To find which of 9 sheets that contain tellurium reaches an electron affinity of 3.80 eV within 0.04 eV, calculations with rev-vdW-DF2 in VASP are made candidate by candidate. Values of the band gap for all candidates are available from earlier calculations and appear below.

```
candidate                       form  band gap (eV)
BiSb3Te6                    2 layers          0.411
Sn2BiSb3Te8             single layer          0.657
PbBi2Te4                single layer          1.015
WTe2         turned 180°, Te over Te          1.133
MnBi2Te4                single layer          0.611
BiSbTeSe2               single layer          0.859
Ge2Bi3SbTe8             single layer          0.934
W2TeS3                      2 layers          0.939
CdPTe3                      2 layers          0.564
```

The choice is guided by earlier results for sheets that contain tellurium: in these, a larger band gap mostly comes with a smaller electron affinity. First comes MnBi2Te4, with an electron affinity of 4.30 eV. With the result above the target, BiSbTeSe2 is chosen for its larger band gap of 0.859 eV. It gives 4.95 eV. The result for BiSbTeSe2 went the wrong way, which shows that the band gap is not the only thing that counts. The search continues from here. With the result above the target, PbBi2Te4 is chosen for its larger band gap of 1.015 eV. It gives 4.57 eV. That is too high, so a crystal with a larger band gap comes next: WTe2, whose band gap is 1.133 eV. It gives 3.79 eV. The crystal thus meets the target within the tolerance, and the search ended.